The goal is an effective electron mass of 0.411 mₑ, within 0.050 mₑ. We test 11 crystals that contain tellurium one by one, using PBE in GPAW 26.7.0. We used structures relaxed with PBEsol. Earlier calculations give the minimum direct gap of each candidate:

| candidate | structure | minimum direct gap (eV) |
|---|---|---|
| TiTe2O6 | P2_1/c | 3.0 |
| Mg2TeS | P-4m2 | 1.8 |
| Zn6Cd2TeSeS6 | Pm | 0.7 |
| Cd3SnTeSe3 | P3m1 | 0.7 |
| Y3CuTeSeS3 | P-6 | 1.7 |
| Pt4Te3SeS4 | R3m | 0.8 |
| MgCd2Te3 | Imm2 | 1.3 |
| PbTe2O6 | P2_1/c | 2.0 |
| Mg2ZnHgTe4 | Cm | 1.0 |
| SnTeO4 | Pnma | 1.6 |
| Mg4Te3Se | P3m1 | 2.1 |

The choice follows a trend from earlier results for crystals that contain tellurium: where the minimum direct gap is larger, the effective electron mass is mostly larger.

The first candidate is SnTeO4. Its effective electron mass comes out at 1.000 mₑ. Since the value is too high, we try Mg2ZnHgTe4. Its minimum direct gap of 1.0 eV is smaller. The result is 0.097 mₑ. The last two results suggest, by a linear estimate, a minimum direct gap of about 1.2 eV. MgCd2Te3 is closest among those left, at 1.3 eV. It yields 0.109 mₑ. We report a negative result. Based on the data and the selection rule, the sought crystal should have a minimum direct gap from 1.3 eV to 1.6 eV. The remaining candidates all lie outside this interval. MgCd2Te3 came closest, with 0.109 mₑ.